Candidates for a target minimum direct gap among crystals that contain indium

Among 13 crystals that contain indium, one with a minimum direct gap of 0.38 eV, within 0.07 eV, is sought. Calculations use LDA in FLEUR MaX-R8.1, one candidate per run. Before these calculations, all structures had been relaxed with PBEsol.

The table below gives the mean atomic mass of every candidate, which is known beforehand.

```
candidate,structure,mean atomic mass (u)
AlIn2As2P,Imm2,72.91
ScInN2,C2/m,46.95
Al2InAs3,Imm2,65.59
YGa2InN4,R3m,49.90
InAgW2O8,P2,59.86
LiInTe2,I-42d,94.24
ScGa2InO6,P-3m1,39.52
AlInAs2,R3m,72.91
Al2GaInSb4,Cm,90.69
GaInCu2O4,C2/m,46.95
Sc2Al2InN5,R-3m,32.87
YAlInN3,C2/m,45.45
InBN2,P3m1,38.41
```

For crystals that contain indium, earlier results show that those with a higher mean atomic mass mostly have a smaller minimum direct gap. The next candidate is chosen on this basis. The search starts with InBN2, which gives 0.85 eV. To bring the value down, a crystal with a higher mean atomic mass is taken: YGa2InN4, at 49.90 u. Its result is 1.24 eV. The result for YGa2InN4 moved away from the target, contrary to the rule of thumb. The mean atomic mass is therefore not the only factor. The search continues. Since the value exceeds the target, AlIn2As2P is chosen next for its higher mean atomic mass of 72.91 u. Result: 0.37 eV. This crystal is the one sought. The search is complete.